**Search for a target volume per atom among crystals of two elements**

This section searches 11 crystals of two elements for one whose volume per atom is 19.86 Å³, within 0.50 Å³. Each candidate is calculated separately with PBE in VASP.

The candidates and their known mean atomic mass are listed below.

```
candidate        mean atomic mass (u)
Si7B (P6/mmm)                    25.9
Ag3B (P-6m2)                     83.6
Ga2P (P6_3/mmc)                  56.8
BP2 (fluorite)                   24.3
Al2Au (P6/mmm)                   83.6
TiTa3 (I4/mmm)                  147.7
NbTe2 (C2/m)                    116.0
AlPd4 (P-3m1)                    90.5
SiAs3 (P-3m1)                    63.2
ZrH6 (Cmm2)                      13.9
BiP (P4/mmm)                    120.0
```

Earlier results for crystals of two elements show that a higher mean atomic mass mostly goes with a larger volume per atom. This tendency guided the choice of candidates.

1. For the first candidate, ZrH6, the volume per atom comes out as 13.39 Å³.
2. This result is too low, so a crystal with a higher mean atomic mass is taken next: SiAs3, with 63.2 u. It gives 19.52 Å³.

Its value lies within the tolerance, and it is thus the crystal sought.